Selecting from crystals that contain antimony a crystal with a required Debye temperature

The question in this section is which of 11 crystals that contain antimony has a Debye temperature of 341.0 K, to within 8.0 K. The Debye temperature was calculated one candidate at a time with PBEsol in the unnamed code. For each candidate, the known mean atomic mass is shown in the table below.

```
candidate,structure,mean atomic mass (u)
Li2YSbTe4,P2/m,91.9
PtSbAs,P2_13,130.6
Ba2InSbO6,P4/mmm,60.7
Ba2AgSbO6,I4/m,60.0
Sn2Sb2O7,Fd-3m,53.9
Al4Ga2Sb3P3,Pm,58.8
Ga4SbAsP2,I-4,67.2
Li9Bi2Sb,Immm,50.2
B6Sb5P,P31m,58.7
AlGa3Sb3P,R3m,79.1
AlGa3Sb3As,Cm,84.5
```

For crystals that contain antimony, earlier results suggest that a higher mean atomic mass usually goes with a lower Debye temperature. This trend helped to decide which candidate to try next.

The first candidate is Ba2InSbO6, and its Debye temperature comes out as 456.1 K. Since the result is too high, I moved to AlGa3Sb3As, whose mean atomic mass is higher at 84.5 u, and this gives 272.6 K. The last two results give a linear estimate of about 75.6 u for the mean atomic mass. Among those left, AlGa3Sb3P comes nearest at 79.1 u, and its result is 287.9 K. The result falls short of the target, so Ga4SbAsP2 was chosen for its lower mean atomic mass (67.2 u). It gives 348.6 K. This is within the tolerance, so this crystal is the one that was being looked for.